The question taken up next concerns WMo (R-3m): which pressure gives it a lattice parameter c of 12.525 Å, to within 0.006 Å? It is settled by calculations with PBE in VASP. Calculations are available at 0, 3, 6 and 12 GPa and at no other settings.

The first run, at 0 GPa, gives 12.586 Å. With the current result too high, the next step follows from the fact that pressure usually shortens the lattice parameters. That step is 3 GPa, and its value is 12.555 Å.

The linear estimate from the last two runs is about 5.9 GPa, and the nearest available setting, 6 GPa, yields 12.524 Å. That is close enough to the target of 12.525 Å, so no further run is needed.